At which biaxial strain in the (010) plane does the volume per atom of Li2Cu2NCl (Immm) come to 16.03 Å³, within 0.02 Å³? Calculations with PBEsol in the unnamed plane-wave code are used to answer this. The available settings are limited to 0, +0.5, +1 and +1.5 %.

Starting at 0 %, the result is 15.85 Å³. The next run uses +1 % and gives 16.08 Å³. It was chosen because the value so far is too low and stretching a crystal usually gives it more volume. The next run is placed at +0.5 %, between 0 % and +1 %, whose results enclose the target. It gives 15.96 Å³. None of the available settings reaches 16.03 Å³ within the tolerance. The target lies between the results of the adjacent settings +0.5 % and +1 %, and +1 % is the closer of the two at 16.08 Å³. Linear interpolation gives an estimate of about +0.79 %.